Here we search for one setting. What pressure brings the lattice parameter a of KLiSn4Cl10 (I422) to 7.62 Å? We accept any result within 0.02 Å. The runs use SevenNet with SevenNet-l3i5. We can only run the calculation at a fixed set of settings. These are 0, 1.5, 3 and 4.5 GPa.

First try: 0 GPa. This gives 7.96 Å.
We are too high at the moment. Recall that pressure usually shortens the lattice parameters. This points us to 1.5 GPa, which gives 7.75 Å.
A linear estimate gives about 2.4 GPa. We pick 3 GPa, the closest available setting. The run gives 7.62 Å.
The search ends here. 7.62 Å at 3 GPa meets the target of 7.62 Å.